**Setting the density of NiPtSi2 (P4mm) by adjusting the share of Si replaced by Ge**

The aim is to find the share of Si replaced by Ge giving NiPtSi2 (P4mm) a density of 10.08 g/cm³, accurate to 0.07 g/cm³. Each run is a PET-OMat-S calculation in UPET. We can run calculations at 0, 25, 50, 75 and 100 % and at no other settings.

The search begins with a run at 75 %, giving 10.74 g/cm³. This is above the target. With only one point, the direction is not yet clear, so we try 25 % next, which gives 10.06 g/cm³. That is close enough to the target of 10.08 g/cm³, and the search stops after two runs. An interpolation between the runs puts exactly 10.08 g/cm³ at roughly 26.5 %.